At which pressure does the lattice parameter c of GePbAsP (R3m) reach 24.7559 Å, within 0.0800 Å? PBE+D3(BJ) calculations in VASP are used to find out. The accessible settings are limited to 0, 2, 4 and 8 GPa.

A first calculation at 0 GPa returns 25.8475 Å. The search moves to 2 GPa, because the value is too high and pressure usually shortens the lattice parameters. The result there is 25.0752 Å. The change was in the right direction but too small, so the next run is at 4 GPa. It gives 24.7018 Å. That matches the target of 24.7559 Å within the tolerance, and the search stops here.